Among 13 crystals that contain mercury, I searched for one with a mean nearest-neighbour distance of 2.334 Å, to within 0.020 Å, calculating candidates one by one with PBE in VASP 6.6.1.

The mean atomic mass is already known for every candidate and is listed below.

```
candidate	structure	mean atomic mass (u)
NaCuHgI4	P222	113.53
CaHgP	P-62m	90.55
MgHg2N2	P-3m1	90.70
ZnHgTeS	P4/mmm	106.41
Na4Tl3Hg	P-4m2	113.21
ZnHgS2	P-4m2	82.52
MgZnHg2O4	Pmmm	69.36
Zn2HgSe2S	Imm2	86.89
ZnHg2Te3	C2	141.56
Hg4SeS3	C2/m	122.19
MgHg5O6	Cm	93.60
HgPSe2	R-3m	97.38
Cd2HgS3	P6_3mc	86.93
```

The choice is guided by earlier results for crystals that contain mercury, where a higher mean atomic mass has mostly come with a larger mean nearest-neighbour distance.

Starting with CaHgP, I obtain a mean nearest-neighbour distance of 2.923 Å. The result is too high. Next is MgZnHg2O4, whose mean atomic mass is lower at 69.36 u, and it gives 2.324 Å. This is the crystal I was looking for.